Finding a wanted Young's modulus among crystals that contain boron

The question is which of 13 crystals that contain boron has a Young's modulus of 76.08 GPa, within 10.00 GPa. I calculated the Young's modulus for one candidate at a time, with GFN1-xTB in tblite. Earlier calculations give the mean nearest-neighbour distance of each candidate. Here they are:

```
candidate         mean nearest-neighbour distance (Å)
Ga5BAs6 (P3m1)                                  2.382
B3AsP2 (Cmc2_1)                                 1.987
B4SbAs2P (P-42m)                                2.042
B6As5N (P31m)                                   1.852
B3PN2 (I-4m2)                                   1.683
AlB3AsP3 (P3m1)                                 2.059
BAs (wurtzite)                                  2.037
B4AsN3 (P-43m)                                  1.691
B2PN (I-42d)                                    1.720
B6PN5 (R3)                                      1.617
BN (P6_3/mmc)                                   1.446
B4P3N (Pm-3m)                                   2.114
BP (wurtzite)                                   1.979
```

The choice was guided by earlier results for crystals that contain boron. In those, a larger mean nearest-neighbour distance mostly came with a lower Young's modulus.

1. I started with B2PN, which gives 480.44 GPa.
2. The result is above the target. I moved to a crystal with a larger mean nearest-neighbour distance, Ga5BAs6 with 2.382 Å. It comes out at 75.13 GPa.

This is the one. The search among the crystals stops here.